Using HSE06 in the unnamed plane-wave code, I look for the share of Si replaced by Ge at which WSi2 (I4/mmm) reaches a Young's modulus of 469.67 GPa, within 5.00 GPa. I can run calculations only at the following settings: 0, 25, 50, 75 and 100 %.

Run one, at 100 %: 397.48 GPa.

My first run used the setting at one end of the range, and its result came out too low. That leaves only settings on one side, so I ran 75 % next, which gives 420.02 GPa.

From a straight line through the last two points, the target lies at roughly 20 %. I use 25 % and get 469.61 GPa.

That is within the tolerance, so the search ends here.

Below are the runs described above, listed from first to last.

| share replaced (%) | Young's modulus (GPa) |
|---|---|
| 100 | 397.48 |
| 75 | 420.02 |
| 25 | 469.61 |